Selecting one of the crystals that contain barium by its band gap

Calculations with PBEsol in the unnamed plane-wave code search 13 crystals that contain barium for a band gap of 3.40 eV, within 0.10 eV. One candidate is calculated at a time.

The table lists the candidates with their formation energy. The values come from earlier calculations.

| candidate | structure | formation energy (eV/atom) |
|---|---|---|
| Ba2CdAs2 | Cmc2_1 | -0.9689 |
| PaBa2LaO6 | Fm-3m | -3.2645 |
| Ba3Sn2Te7 | I4/mmm | -0.8478 |
| BaZr2PbO6 | Fm-3m | -2.9317 |
| BaTi2PbO6 | P4/mmm | -2.7945 |
| Ba3Zr2PbO9 | P-3m1 | -2.8510 |
| Ba2Cu3O5 | Cmmm | -1.4668 |
| BaYSe2F | P4/mmm | -2.5520 |
| Ba2VAsO6 | Amm2 | -2.3161 |
| BaHfCr2O7 | Imma | -2.4461 |
| Ba3SrZr2Hf2O12 | I4mm | -3.3899 |
| BaNiIr2 | R3m | -0.0833 |
| BaZnO2 | Cmcm | -2.0978 |

For crystals that contain barium, earlier results link a higher formation energy with a smaller band gap in most cases. The choice of the next candidate followed this rule. The search begins with BaZr2PbO6, which gives 2.93 eV. This lies below the target. A lower formation energy is needed. PaBa2LaO6 has -3.2645 eV/atom and gives 3.40 eV. This crystal is therefore the one sought.